The task: among 12 crystals that contain gallium, find one with a longitudinal speed of sound of 7.4 km/s, within 0.2 km/s. Each candidate takes a SevenNet-0 calculation in SevenNet, run one after another. For guidance we use the mean atomic mass, which is known for all candidates:

```
candidate      structure  mean atomic mass (u)
AlGa2SbP2           P3m1                    58
Al3GaIn2P5N         P31m                    46
GaIn2Cu3Se6        P-4m2                    80
GaB3P4             P-43m                    28
GaSbO4            P3_121                    43
TiGa3N4            Pm-3m                    39
Ti3Al2Ga            C2/m                    45
Ga3In3SbAs5           Pm                    87
Ga2AsP               R3m                    61
AlGa3Cd4As4S4        R3m                    70
GaN            rock salt                    42
Ga2Se2S               Cm                    66
```

For crystals that contain gallium, earlier results suggest that the longitudinal speed of sound is mostly lower when the mean atomic mass is higher. We let this guide the search.

Starting with GaIn2Cu3Se6, we get a longitudinal speed of sound of 3.7 km/s. The result is below the target, so we move to a lower mean atomic mass. The crystal TiGa3N4, at 39 u, gives 7.4 km/s. So this is the crystal we wanted, found after two runs.